The question here is the biaxial strain in the (111) plane at which the density of Cr3Ge (Cu3Au type) comes to 7.70 g/cm³, within 0.01 g/cm³. It is answered by calculations with PBE in CP2K. Calculations can be done at -2.25, -1.5, -0.75 and 0 % and at no other setting.

At -0.75 %, the first run gives 7.76 g/cm³. It is known that stretching a crystal usually lowers its density. With the current value too high, the search continues at 0 %, which yields 7.71 g/cm³. This agrees with 7.70 g/cm³ to within the tolerance, and the search is complete.